For NbAs (I4_1md), we searched for the shear strain between [100] and [001] yielding a mean nearest-neighbour distance of 2.6179 Å within 0.0010 Å, with each run calculated at the r2SCAN level in the unnamed plane-wave code. Runs can be carried out only at 0, +1.8, +3.6 and +5.4 %, with no intermediate settings.

The first run, at 0 %, gives 2.6252 Å. With the first run placed at one end of the range of settings and its result too high, all remaining candidates lie on a single side. Among them, +3.6 % comes next, and it gives 2.6099 Å. The linear estimate based on the last two runs is about +1.7 %, and the closest setting that can be used, +1.8 %, gives 2.6181 Å. This agrees with the target of 2.6179 Å within the tolerance, and the search therefore ends here.

The following table gathers the complete set of runs from the preceding discussion, ordered as they were made.

| strain (%) | mean nearest-neighbour distance (Å) |
|---|---|
| 0 | 2.6252 |
| 3.6 | 2.6099 |
| 1.8 | 2.6181 |